Which of 15 films that contain lead has an electron affinity of 3.066 eV, to within 0.050 eV? To answer this, candidates are calculated one after another with LDA in CP2K 2026.2. The geometries were taken from an earlier relaxation with PBEsol.

The candidates and their band gap, as known from earlier calculations, are given in the table below.

| candidate | crystal structure | film | band gap (eV) |
|---|---|---|---|
| Pb5Se2S3(11-20) | R-3m | 8.5 Å | 1.029 |
| Pb5Te2Se3(100) | C2/m | 19.1 Å | 0.613 |
| MgPbO3(11-20) | R3c | 8.1 Å | 0.650 |
| Pb5Te2S3(11-20) | R-3m | 4.3 Å | 1.389 |
| PbGeO3(001) | C2/m | 13.4 Å | 1.243 |
| SnPb4Se5(110) | I4/mmm | 12.1 Å | 0.597 |
| PbSbAsO6(11-20) | P312 | 5.1 Å | 2.658 |
| Pb3SeS2(110) | I4/mmm | 11.9 Å | 0.961 |
| PbSO3(001) | Pnma | 6.8 Å | 3.233 |
| Pb5TeSe4(11-20) | R-3m | 8.7 Å | 0.898 |
| CdPbTe2(11-20) | R-3m | 4.4 Å | 0.946 |
| SiPbC2(11-20) | P3m1 | 6.8 Å | 0.236 |
| Hg5Ge3Pb2S5(11-20) | – | 9 Å, Pb at the surface | 0.512 |
| Pb3Te2Se(10-10) | P-3m1 | 7.8 Å | 0.499 |
| ZrTiPb2O6(010) | Amm2 | 16.0 Å | 2.280 |

For films that contain lead, earlier results indicate that the electron affinity is mostly smaller where the band gap is larger. This trend is used to choose the next candidate.

For CdPbTe2(11-20), the first candidate, the electron affinity comes out as 4.167 eV. The value is above the target. A larger band gap is therefore sought, and PbSbAsO6(11-20) (2.658 eV) is calculated next, giving 4.268 eV. For PbSbAsO6(11-20) the result departs from the target rather than approaching it. The band gap therefore cannot be the sole guide, and further candidates are examined. Since the result is too high, the search moves to a larger band gap. The candidate PbSO3(001), whose band gap is 3.233 eV, gives 3.101 eV. Accordingly, this is the crystal sought, and the search is concluded.